Search over biaxial strain in the (100) plane for a target density in Cr2Hg4As3I3 (Pm)

The question for this part of the work was at what biaxial strain in the (100) plane the density of Cr2Hg4As3I3 (Pm) comes to 6.87 g/cm³, within 0.01 g/cm³. We answered it with PBEsol calculations in VASP 6.6.1. The calculations could only be carried out at -1.5, -0.75, 0, +0.75 and +1.5 %, so the answer has to be read from these settings.

The search opened with a run at 0 %, which gave 6.95 g/cm³. The value obtained so far was too high, and since stretching a crystal usually lowers its density, the search moved to +1.5 %, which gave 6.87 g/cm³. The result matches the target of 6.87 g/cm³ within the tolerance, and with two runs made the search was finished.